The question is which biaxial strain in the (001) plane gives WSiO5 (Pm) a minimum direct gap of 2.557 eV, within 0.006 eV. Runs at several settings with PBEsol in GPAW answer it. For reference, the available settings are 0, +0.5, +1 and +1.5 %, and no others.

Starting at +1 %, the calculation gives 2.514 eV. The value is below the target, and a single run cannot tell the direction, so we try 0 % next. The result is 2.598 eV. The last two points define a straight line that meets the target at about +0.49 %. At +0.5 %, the closest available setting, the value is 2.554 eV. The result meets the target within the tolerance, which ends the search after three runs.

For reference, the runs above are collected below in the order they were made.

| strain (%) | minimum direct gap (eV) |
|---|---|
| 1 | 2.514 |
| 0 | 2.598 |
| 0.5 | 2.554 |